**Screening crystals that contain niobium for a target volume per atom**

The search looked for a volume per atom of 13.74 Å³, within 0.70 Å³, among 12 crystals that contain niobium. Each candidate was calculated in turn in VASP 6.6.1 at the PBE level. Each candidate's mean atomic mass had been known before the search and is given here.

| candidate | structure | mean atomic mass (u) |
|---|---|---|
| NbC2 | C2/c | 39 |
| Nb4GaSe8 | F-43m | 83 |
| NbSnSe4 | Cmmm | 88 |
| NbAl2B3 | Cmmm | 30 |
| NbSnTe4 | P6/mmm | 120 |
| HfNbSe4 | F-43m | 98 |
| ZrNb2N3 | R3m | 53 |
| YNbN2 | P-3m1 | 52 |
| NbB3 | Cu3Au type | 31 |
| LiNb | P4/mmm | 50 |
| Nb2As | antifluorite | 87 |
| NbSnSe4 | I4/mmm | 88 |

Earlier results for crystals that contain niobium showed that those with a higher mean atomic mass mostly had a larger volume per atom, and this guided the choice of candidates. NbSnSe4 (Cmmm) was calculated first. Its volume per atom was 27.11 Å³. To bring the value down, NbB3 was calculated next, its mean atomic mass being 31 u and thus lower. The result was 9.10 Å³. A straight line through the last two results put the target at a mean atomic mass of about 46 u. Of the remaining candidates, LiNb came nearest, at 50 u, and it gave 17.00 Å³. From the last two results, a straight line gave a mean atomic mass of about 42 u for the target. NbC2, at 39 u, was the nearest remaining crystal and gave 13.98 Å³. The crystal therefore met the requirement, and the search stopped here.